Tuning the pressure to reach a chosen volume per atom for AlB2N3 (P6_3/mmc)

The exercise asked at which pressure the volume per atom of AlB2N3 (P6_3/mmc) reached 9.9 Å³, within 0.1 Å³. Calculations with PBE+D3(BJ) in VASP 6.6.1 were used to answer it. The available settings were 0, 1.5, 3 and 6 GPa, and no calculations were made between or beyond them.

Starting at 1.5 GPa, we found 10.7 Å³.

At this stage the value was too high. It is known that pressure lowers the volume per atom. The search therefore continued with 6 GPa, and the result was 9.8 Å³. This fell within the tolerance, so the search was complete after two runs.